Our task is to find the strain along [110] under uniaxial stress that brings the volume per atom of BaTiO3 (P4mm) to 12.653 Å³, within 0.010 Å³. Each trial is a calculation with vdW-DF-C09, run in SIESTA 5.4.2. The available settings are limited to -2.4, -1.2, 0, +1.2 and +2.4 %. Other settings cannot be computed.

A first calculation at 0 % gives 12.748 Å³. Here the result is too high. Since stretching a crystal usually gives it more volume, we can tell where to look rather than guess. The next run uses -2.4 %, and it yields 12.634 Å³. One side of the target is covered by -2.4 %, the other by 0 %. The next run, at -1.2 %, sits between them and gives 12.683 Å³. The search ends without a match. The results for -2.4 % and -1.2 % bracket 12.653 Å³, yet neither falls within the tolerance. We keep -2.4 % as the closest, at 12.634 Å³. A linear estimate places the target near -1.9 %.